**Setting the pressure to reach a chosen density in TiAl3 (I4/mmm)**

At which pressure does the density of TiAl3 (I4/mmm) come to 3.61 g/cm³? We accept results within 0.01 g/cm³. The calculations use PET-OMAD-S in UPET. Only the following settings are possible for the runs: 0, 1.5, 3 and 6 GPa.

At 0 GPa, the first run gives 3.43 g/cm³. The value so far is too low. We know that pressure raises the density. So the next run used 1.5 GPa. It gave 3.48 g/cm³. Fitting a straight line to the last two runs, we expect the target at about 5.4 GPa. We run at 6 GPa, as close as we can get. The result is 3.62 g/cm³. This is within the tolerance of the target, so the search ends.

Table of all runs, in the order they were carried out:

```
pressure (GPa)  density (g/cm³)
0                          3.43
1.5                        3.48
6                          3.62
```